Finding the pressure that gives SrIrPb2O6 (Fm-3m) a chosen lattice parameter a

For SrIrPb2O6 (Fm-3m), we searched for the pressure at which the lattice parameter a equals 8.2976 Å to within 0.0100 Å, using PBEsol as implemented in VASP 6.6.1. The setting can take only the values 0, 3, 6, 9 and 12 GPa, and no other values were available for the calculations.

At 12 GPa, the first calculation yields 8.2026 Å. Our value is too low. We know that pressure usually shortens the lattice parameters, so the next setting to try is 6 GPa, and it yields 8.3042 Å. With this, the target of 8.2976 Å is met within the tolerance, and the search is finished after two runs.